# Target ionisation energy among films with (11-20) faces

Here I try to find, out of 11 films with (11-20) faces, one whose ionisation energy is 4.606 eV within 0.100 eV. Each candidate is calculated separately with PBE in VASP. The band gap of each candidate is known from earlier calculations and is listed below.

```
candidate,crystal structure,film,band gap (eV)
Ca2NCl(11-20),P-3m1,3.6 Å,0.825
LiBiO3(11-20),R-3c,5.5 Å,0.420
GaInSe3(11-20),R3c,3.4 Å,0.616
LuF3(11-20),P-3m1,7.7 Å,6.826
Si2GeC(11-20),P3m1,7.1 Å,0.368
GaAl3N4(11-20),R-3m,7.3 Å,0.203
Al4C3(11-20),R-3m,8.4 Å,0.977
Be3CdTe2S2(11-20),R3m,9.8 Å,1.782
CdHg2Te2S(11-20),P3m1,4.5 Å,1.539
InCuO2(11-20),P6_3/mmc,5.0 Å,0.269
Li5Ga5Te8Se2(11-20),–,"11 Å, Se at the surface",0.726
```

Among films with (11-20) faces, those with a larger band gap have mostly shown a higher ionisation energy in earlier results. I relied on this when selecting candidates.

Starting with Be3CdTe2S2(11-20), I obtain an ionisation energy of 5.314 eV.

Since the value is above the target, I choose Al4C3(11-20), whose band gap is smaller at 0.977 eV. Its result is 4.756 eV.

A straight line through the last two results puts the target at a band gap of about 0.761 eV. Of the remaining candidates, Li5Ga5Te8Se2(11-20) comes nearest (0.726 eV), and it gives 5.220 eV.

The result for Li5Ga5Te8Se2(11-20) moved away from the target, against the rule of thumb, so the band gap is not all that counts. I continue the search. To bring the value down, I pick GaAl3N4(11-20), with a smaller band gap (0.203 eV), and get 4.557 eV.

So this crystal is the one I was looking for, found after four runs.